Which of 12 crystals of three elements has a volume per atom of 31.783 Å³, within 0.900 Å³? We calculate the volume per atom with r2SCAN+D3(BJ) in the unnamed plane-wave code, one candidate at a time.

The mean atomic mass of the candidates is already available and is listed here.

| candidate | mean atomic mass (u) |
|---|---|
| GaAlN2 (P-4m2) | 31.2 |
| AsTeI (P3m1) | 109.8 |
| CdAsSe3 (R-3) | 84.8 |
| WSiGe (Cmme) | 94.9 |
| InBiS3 (R3m) | 84.0 |
| CaHBr (P4/nmm) | 40.3 |
| TiGeO4 (Cmmm) | 30.7 |
| Al2PN (P-4m2) | 24.7 |
| BaSrTe2 (P4/mmm) | 120.0 |
| MoTeSe (Pmn2_1) | 100.8 |
| H7C11N (P2_1/c) | 8.1 |
| LuGaO3 (Imm2) | 58.5 |

Among crystals of three elements, a higher mean atomic mass usually goes with a larger volume per atom, according to earlier results. This helps us decide which candidate to try next. The first candidate is WSiGe, and its volume per atom comes out at 14.035 Å³. That is too low, so next we take a crystal with a higher mean atomic mass: BaSrTe2, whose mean atomic mass is 120.0 u. It gives 40.304 Å³. From a straight line through the previous two results, the target should sit at a mean atomic mass near 111.9 u. The best match left is AsTeI, whose mean atomic mass is 109.8 u, and it gives 31.893 Å³. This is the crystal that meets the target, found after three runs.